Dependence of the mean nearest-neighbour distance of MoN (P6_3/mmc) on the thickness of a film with (10-10) faces

This section determines the thickness of a film with (10-10) faces that brings the mean nearest-neighbour distance of MoN (P6_3/mmc) to 2.1340 Å, to within 0.0020 Å, using PBE as implemented in the unnamed code. Calculations are available only at the settings 5, 7.4, 9.9 and 12.4 Å.

The initial run is made at 9.9 Å and gives 2.1288 Å. This is too low. A single run does not show which way the setting should move, so a second run is made at 7.4 Å. It gives 2.1214 Å. The value moved away from the target. The search therefore turns to the other side, and a run at 12.4 Å gives 2.1330 Å. The result falls within the tolerance, which ends the search after three runs.